For TaMoN2 (P-3m1), I searched for the biaxial strain in the (10-10) plane that gives a mean nearest-neighbour distance of 2.1767 Å, within 0.0020 Å. The runs used PBEsol in VASP 6.6.1. The runs are limited to -1.6, -0.8, 0, +0.8 and +1.6 %.

At -1.6 %, the first result is 2.1671 Å.

The current value is too low. The relevant fact here is that stretching a crystal usually moves its atoms apart. Following it, the next setting is -0.8 %. That run gives 2.1761 Å.

That result meets the target within the tolerance. No further runs are needed.